Density of InP (zinc blende) as a function of pressure

Calculations with SCAN in VASP 6.6.1 are used to determine the pressure at which InP (zinc blende) has a density of 4.874 g/cm³, within 0.020 g/cm³. Runs can be carried out at 0, 2, 4 and 8 GPa, and at no other settings.

The search begins at 0 GPa, where the result is 4.747 g/cm³. Given that pressure raises the density, and that the present value is too low, the setting 4 GPa follows. Its result is 4.995 g/cm³. A linear estimate based on the last two results gives about 2.0 GPa. At 2 GPa, the nearest available setting, the value is 4.877 g/cm³. Since the target of 4.874 g/cm³ is met within the tolerance, the search stops here.